**Search over biaxial strain in the (111) plane for a chosen density of BP (zinc blende)**

At which biaxial strain in the (111) plane does the density of BP (zinc blende) reach 3.006 g/cm³, within 0.010 g/cm³? I answer this with r2SCAN calculations in VASP 6.6.1. Calculations can be run at -3.6, -2.4, -1.2 and 0 %, but not at values in between or beyond these.

Starting at 0 %, I get 2.982 g/cm³.

So far the result has been too low. Stretching a crystal usually lowers its density, which is why I chose -2.4 % for the next run. The result was 3.116 g/cm³.

Since the target falls between the values at -2.4 % and 0 %, I try -1.2 % next and get 3.048 g/cm³.

Neither -1.2 % nor 0 % is close enough, although the target of 3.006 g/cm³ lies between their results and no setting sits between them. The better of the two is 0 % at 2.982 g/cm³. Drawing a straight line between the two results, I estimate about -0.4 %.